**Searching crystals of three elements for a target effective electron mass**

This protocol describes a search through 13 crystals of three elements for an effective electron mass of 3.6 mₑ, within 0.1 mₑ. The candidates are calculated one by one with GPAW at the WC level. The table below lists the minimum direct gap of each candidate, known from earlier calculations.

```
candidate         structure  minimum direct gap (eV)
Al3Sb2As              I-4m2                    0.901
SrAg2Se2              P-3m1                    0.387
Ba3SnO4                Amm2                    2.253
NbRhSi         half-Heusler                    0.775
Sc3C2Br               P-3m1                    0.469
YScO3                  P3m1                    4.056
LaScO3                 P3m1                    3.762
Al2CO                 I-42d                    2.211
Rb3BrO                Pm-3m                    0.459
CsAlSe2               Fd-3m                    0.526
Cd2HgF6               P-3m1                    1.945
TiSiO4                F-43m                    4.326
CaTiO3     cubic perovskite                    2.338
```

Among crystals of three elements, a larger minimum direct gap mostly goes with a larger effective electron mass, as earlier results show. We use this to choose which candidate to calculate.

Run 1: Al2CO, which gives 0.4 mₑ. The value falls short of the target. A candidate with a larger minimum direct gap is TiSiO4 (4.326 eV), and its result is 3.6 mₑ. This crystal is therefore the one we were looking for, and the search ends after two runs.